A target ionisation energy among films that contain nitrogen

Target: an ionisation energy of 3.893 eV, within 0.100 eV. Candidates: 8 films that contain nitrogen. Each is calculated in turn with AM05 in SIESTA 5.4.2. The structures used here are PBE relaxations.

Each candidate's band gap is already known from earlier calculations, as listed below.

```
candidate	crystal structure	film	band gap (eV)
Al2GaInN4(11-20)	P3m1	6.5 Å	1.4
La2YSc2InN6(010)	–	7 Å, La at the surface	0.3
In5AsN4(100)	Imm2	7.3 Å	0.5
AlGaIn2N4(010)	Cm	5.0 Å	0.6
Ba3BiN(10-10)	P6_3/mmc	6.7 Å	0.8
GaAl3N4(010)	Cm	7.9 Å	2.5
Y3Sc2InN6(010)	–	7 Å, Y at the surface	0.7
Sc2AlIn2N5(010)	Imm2	6.8 Å	1.2
```

The choice is guided by earlier results for films that contain nitrogen: where the band gap is larger, the ionisation energy is mostly higher as well. The search starts with GaAl3N4(010), which gives 5.614 eV. Since the value is too high, Al2GaInN4(11-20) is tried next for its smaller band gap of 1.4 eV. It gives 5.410 eV. Above the target. Y3Sc2InN6(010) has a smaller band gap, 0.7 eV, and gives 3.002 eV. The result falls short of the target, so a crystal with a larger band gap follows. Sc2AlIn2N5(010), with 1.2 eV, gives 3.956 eV. This crystal meets the target of 3.893 eV, and the search ends after four runs.